Screening crystals of space group Fmmm for a given density

Among 13 crystals of space group Fmmm, which one has a density of 14.1 g/cm³, within 0.4 g/cm³? PBE calculations in VASP 6.6.1 are run for one candidate at a time.

The mean atomic mass of each candidate is already known:

| candidate | mean atomic mass (u) |
|---|---|
| Ta4Al | 150 |
| HCl | 18 |
| BiO | 112 |
| MoSi4 | 42 |
| Be | 9 |
| B3P2 | 19 |
| Hf4C | 145 |
| Na2Te2H | 60 |
| CsSi4Sb2 | 70 |
| AlClF2 | 25 |
| Sc | 45 |
| Ga2P | 57 |
| Sc2AsSe | 61 |

Earlier results for crystals of space group Fmmm show that a higher mean atomic mass mostly goes with a higher density. This guides the choice.

The first candidate is Hf4C. Its density is 11.1 g/cm³. That is too low. So the next candidate has a higher mean atomic mass: Ta4Al, with 150 u. It gives 14.0 g/cm³. Result: Ta4Al, with 14.0 g/cm³. This meets the target.